Search of crystals that contain nickel for a given maximum zone-centre phonon frequency without LO shift

Target: a maximum zone-centre phonon frequency without LO shift of 205.56 cm⁻¹ within 10.00 cm⁻¹, among 14 crystals that contain nickel. Each candidate is calculated in turn with SevenNet-0 in SevenNet.

The table lists the mean nearest-neighbour distance of each candidate, as obtained in earlier calculations.

<table>
<tr><th>candidate</th><th>structure</th><th>mean nearest-neighbour distance (Å)</th></tr>
<tr><td>HfNiGe2</td><td>Pmn2_1</td><td>2.4939</td></tr>
<tr><td>Co3Ni3Ir</td><td>R3m</td><td>2.4870</td></tr>
<tr><td>Hf3Co4Ni2Si6</td><td>F222</td><td>2.3682</td></tr>
<tr><td>ZrTiNi2</td><td>Heusler</td><td>2.7003</td></tr>
<tr><td>Ni4N</td><td>R-3m</td><td>2.1440</td></tr>
<tr><td>MnFeNi9Pt</td><td>Amm2</td><td>2.4678</td></tr>
<tr><td>CaNi4Si2Pb</td><td>P-6m2</td><td>2.4791</td></tr>
<tr><td>MnAl3Ni4</td><td>Im-3m</td><td>2.5053</td></tr>
<tr><td>HfNiSi</td><td>half-Heusler</td><td>2.5137</td></tr>
<tr><td>CoNi2PtSi4</td><td>P2_1/m</td><td>2.3256</td></tr>
<tr><td>NiMo2</td><td>P-3m1</td><td>2.6978</td></tr>
<tr><td>Ni4Si3Ge</td><td>P2_1/m</td><td>2.3121</td></tr>
<tr><td>Ni3Sn2Sb2</td><td>C2/m</td><td>2.6214</td></tr>
<tr><td>Al4Ni3Cu</td><td>P4/mmm</td><td>2.5055</td></tr>
</table>

Earlier results for crystals that contain nickel show that a larger mean nearest-neighbour distance mostly goes with a lower maximum zone-centre phonon frequency without LO shift. This guides the choice among the candidates.

The search starts with Hf3Co4Ni2Si6, whose maximum zone-centre phonon frequency without LO shift comes out as 485.27 cm⁻¹.

Too high, hence a larger mean nearest-neighbour distance. ZrTiNi2, at 2.7003 Å, gives 188.45 cm⁻¹.

A straight line through the last two results puts the target at a mean nearest-neighbour distance of about 2.6812 Å. Of those left, NiMo2 comes nearest (2.6978 Å) and gives 202.04 cm⁻¹.

This crystal meets the target 205.56 cm⁻¹ within the tolerance and ends the search after three runs.